## Searching crystals that contain aluminium for a chosen minimum direct gap

Among 11 crystals that contain aluminium, we look for one with a minimum direct gap of 0.57 eV, to within 0.10 eV. Each candidate is calculated in turn with r2SCAN, using VASP. The geometry of each crystal comes from an earlier relaxation with rev-vdW-DF2. The mean atomic mass is already known for each candidate, as listed below.

\begin{tabular}{lrr}
\hline
candidate & structure & mean atomic mass (u) \\
\hline
Al2B2AsN3 & P-6m2 & 24.07 \\
AlBN2 & Amm2 & 16.45 \\
AlGe2SbSe5 & P3m1 & 76.54 \\
AlB3P4 & Pmm2 & 22.91 \\
AlB3As4 & Pmm2 & 44.89 \\
AlGaBN3 & Cm & 24.92 \\
Al3B5P8 & Pmm2 & 23.92 \\
Al3Ga5N8 & Pmm2 & 33.85 \\
AlBN2 & Pmma & 16.45 \\
AlB3N4 & P-6m2 & 14.43 \\
AlBP2 & P-6m2 & 24.93 \\
\hline
\end{tabular}

We are guided by earlier results for crystals that contain aluminium, in which those with a higher mean atomic mass mostly show a smaller minimum direct gap.

1. For AlBN2 (Amm2), the first candidate, the minimum direct gap is 3.57 eV.
2. Too high. The next candidate, AlGe2SbSe5, has a higher mean atomic mass of 76.54 u and gives 0.67 eV.

This crystal satisfies the requirement, and we can stop after two runs.